Search among crystals that contain mercury for a given longitudinal speed of sound

The question is which of 9 crystals that contain mercury has a longitudinal speed of sound of 3.194 km/s, within 0.040 km/s. I calculate the longitudinal speed of sound with PET-MAD-S 1.6 in UPET 0.3.1, one candidate at a time. The candidates and their volumes per atom, taken from earlier calculations, are listed below.

```
candidate   structure  volume per atom (Å³)
Zn5HgTe3S3       P3m1                25.055
K4HgAsP           R3m                36.782
ZnHg2Te2S          Cm                29.645
Cd3HgTe2S2       P3m1                30.154
Be3CdHgSe5       Imm2                21.452
Hg5Se4S           R3m                29.056
YHg         CsCl type                25.652
HgTe           P3_121                33.289
ZnHgSe2          P3m1                26.135
```

Earlier results for crystals that contain mercury show that those with a larger volume per atom mostly have a lower longitudinal speed of sound. This relation guides the choice among the candidates.

1. First run: Be3CdHgSe5, giving 4.321 km/s.
2. The value lies above the target, which points to a larger volume per atom. The next candidate is ZnHg2Te2S, with 29.645 Å³, and it yields 3.135 km/s.
3. A linear estimate from the last two results points to a volume per atom near 29.237 Å³. The closest remaining crystal is Hg5Se4S, at 29.056 Å³, which gives 2.877 km/s.
4. Contrary to the rule, Hg5Se4S ends up further from the target. Volume per atom does not decide everything, and the search goes on. Since the result is below the target, I picked a crystal with a smaller volume per atom: YHg, at 25.652 Å³. It gives 3.171 km/s.

That matches the target of 3.194 km/s, and the search ends after four runs.